The task is to determine the strain along [001] under uniaxial stress that brings the density of In3Cu4Sn (Pmm2) to 8.176 g/cm³ ± 0.006 g/cm³, by calculations with PBE in GPAW 26.7.0. The accessible settings are limited to -2.4, -1.2, 0, +1.2 and +2.4 %.

The first run, at 0 %, gives 8.135 g/cm³. The current result is too low, and stretching a crystal usually lowers its density. This points to −1.2 % as the next setting. The run there gives 8.159 g/cm³. A straight line through the last two runs reaches the target at about −2.0 %. The nearest available setting is −2.4 %, which gives 8.174 g/cm³. With the target at 8.176 g/cm³, the result falls within the tolerance. The search therefore stops.